We look for a maximum zone-centre phonon frequency without LO shift of 306 cm⁻¹, within 20 cm⁻¹, among 13 crystals of space group Cmmm that contain silicon. The maximum zone-centre phonon frequency without LO shift is calculated with PBEsol in GPAW, one candidate at a time. Here is the volume per atom of each candidate, as found in earlier calculations.

```
candidate	volume per atom (Å³)
VSi	12.7
ZrTiSi2	15.8
TiSi	14.2
WSiGe	14.2
Si3SnO8	8.9
NbW2MoSi8	13.6
HfSi	17.1
TiTaSi2	14.9
SiGeO4	8.7
Si3GeO8	8.3
WMoSi4	13.4
HfSi3O8	9.1
TiSi3O8	8.6
```

Earlier results for crystals of space group Cmmm that contain silicon show that those with a larger volume per atom mostly have a lower maximum zone-centre phonon frequency without LO shift. We use this to guide the choice.

We start with Si3GeO8. The result is 903 cm⁻¹. Too high. The next candidate should have a larger volume per atom. We choose ZrTiSi2, whose volume per atom is 15.8 Å³, and get 352 cm⁻¹. Using a straight line through the last two results, we aim for a volume per atom near 16.4 Å³. The best match left is HfSi, at 17.1 Å³. It gives 319 cm⁻¹. The search is over after three runs: this crystal is the one we were looking for.